Crystals of space group Cmmm: a search by electron mean free path at 300 K

Which of 9 crystals of space group Cmmm has an electron mean free path at 300 K of 10.78 nm, within 0.70 nm? The electron mean free path at 300 K is calculated for one candidate at a time, with r2SCAN in the unnamed plane-wave code.

Each candidate has a known Fermi velocity from earlier calculations. See the table.

| candidate | mean Fermi velocity (×10⁵ m/s) |
|---|---|
| TaW | 6.52 |
| Nb3Au | 4.65 |
| CuAu3 | 11.43 |
| VW | 4.97 |
| NiCu3 | 4.81 |
| Nb3Pd | 4.78 |
| NbCo2Mo | 4.36 |
| Pt3Rh | 3.41 |
| CuPt3 | 5.32 |

The rule for crystals of space group Cmmm is simple. A higher Fermi velocity mostly comes with a longer electron mean free path at 300 K. So Fermi velocity guides the search. The first candidate is Nb3Au. Its electron mean free path at 300 K comes out as 5.87 nm. Below the target. The next candidate, CuPt3, has a higher Fermi velocity of 5.32 ×10⁵ m/s. It gives 10.85 nm. The result meets 10.78 nm. This is the crystal we sought, found after two runs.